Among 14 crystals of space group Amm2, we look for a maximum zone-centre phonon frequency without LO shift of 786 cm⁻¹, give or take 20 cm⁻¹. The candidates are calculated one after another using PET-OMat-S in UPET 0.3.1. Earlier work has given us the mean nearest-neighbour distance for all candidates, shown in the following table.

```
candidate	mean nearest-neighbour distance (Å)
ZrTiPb2S6	2.4270
La2Ni5Cu5	2.5455
HfTi3Si8	2.5140
VSn2SbO6	1.9249
AlGa7Ag4	2.6843
Gd2SiGe	2.8089
InNiSn	2.7519
CuRuBC	1.8854
Cd3NiS4	2.4039
Mg4SiGe3	2.7566
Cu5RhMo2	2.5697
TiMoSi3Ge	2.6405
CoNi2B3	1.9459
Cr3Pt2Re3	2.5560
```

Earlier results give us a hint for crystals of space group Amm2. Those whose mean nearest-neighbour distance is larger mostly have a maximum zone-centre phonon frequency without LO shift that is lower, so we pick candidates with that in mind.

1. The first candidate is CoNi2B3, with a maximum zone-centre phonon frequency without LO shift of 750 cm⁻¹.
2. With the result below the target, the next choice is CuRuBC, which has a smaller mean nearest-neighbour distance of 1.8854 Å. Its result is 835 cm⁻¹.
3. Drawing a straight line through the two latest results suggests a mean nearest-neighbour distance of about 1.9203 Å. The closest remaining candidate is VSn2SbO6 (1.9249 Å), which gives 796 cm⁻¹.

That lies close enough to 786 cm⁻¹, so this is the crystal the search was meant to find.